Among 11 crystals that contain bromine, a crystal with a volume per atom of 28.026 Å³ ± 0.500 Å³ is sought. Candidates are calculated one after another using UPET at the PET-MAD-S 1.6+D3(BJ) level.

The table below lists the candidates together with their mean atomic mass, which is available beforehand.

| candidate | mean atomic mass (u) |
|---|---|
| CdBrCl (Cm) | 75.9 |
| LiAsBr4 (R-3m) | 66.9 |
| Sr2H2BrCl (P4mm) | 48.8 |
| Cs2Cd2Br3Cl3 (Pmm2) | 83.7 |
| ScAgBr4 (P2/m) | 78.7 |
| Al2Se2BrCl (Pmm2) | 54.5 |
| AsPBr4N2 (Cm) | 56.7 |
| Zn2BrCl3 (P3m1) | 52.8 |
| Rb4TiPtBr12 (P-3m1) | 85.8 |
| Cs2Ca2Br3Cl3 (Pmm2) | 69.2 |
| HgIBr (P-4m2) | 135.8 |

Earlier results for crystals that contain bromine show that those with a higher mean atomic mass mostly have a larger volume per atom. This is used to guide the choice of candidates.

1. Cs2Ca2Br3Cl3 was calculated first and yielded 33.703 Å³.
2. As the last result is too high, Zn2BrCl3, with a lower mean atomic mass (52.8 u), was calculated next and gave 21.889 Å³.
3. A linear estimate from the last two points places the target near a mean atomic mass of 61.3 u. The closest remaining candidate is AsPBr4N2, at 56.7 u, which yielded 27.923 Å³.

The target of 28.026 Å³ is thereby met within the tolerance, and this crystal is identified as the one sought.